This page records a search among 12 crystals of two elements for a density of 3.2 g/cm³, within 0.4 g/cm³. Each candidate is calculated in turn with vdW-DF-cx in VASP.

Already available for all candidates is the mean atomic mass, as listed below.

| candidate | structure | mean atomic mass (u) |
|---|---|---|
| FeO | rock salt | 35.92 |
| GaF | zinc blende | 44.36 |
| KCl | rock salt | 37.27 |
| BeTe | zinc blende | 68.31 |
| ScF3 | ReO3 type | 25.49 |
| In2Au | antifluorite | 142.20 |
| SiO2 | P6_422 | 20.03 |
| SmS | zinc blende | 91.21 |
| PtRh | rock salt | 149.00 |
| Hf2N | P-6m2 | 123.66 |
| GeH | P-3m1 | 36.82 |
| AlCl | rock salt | 31.22 |

Earlier results for crystals of two elements show that those with a higher mean atomic mass mostly have a higher density. This was used to guide the choice of candidates.

The search is started with PtRh. Its density is found to be 14.9 g/cm³. With the result above the target, ScF3 is calculated next, as its mean atomic mass of 25.49 u is lower. This yields 2.6 g/cm³. The linear estimate from the last two results is a mean atomic mass of about 31.51 u. The remaining candidate nearest to that is AlCl, at 31.22 u, and it gave 1.9 g/cm³. The rule of thumb is not followed by AlCl, whose result lies further from the target. Other factors than the mean atomic mass must play a part, and the search is continued. With the result below the target, GaF is calculated next, as its mean atomic mass of 44.36 u is higher. This yields 3.4 g/cm³. Since the result lies within the tolerance of the target, the search among the crystals is ended here, after four runs.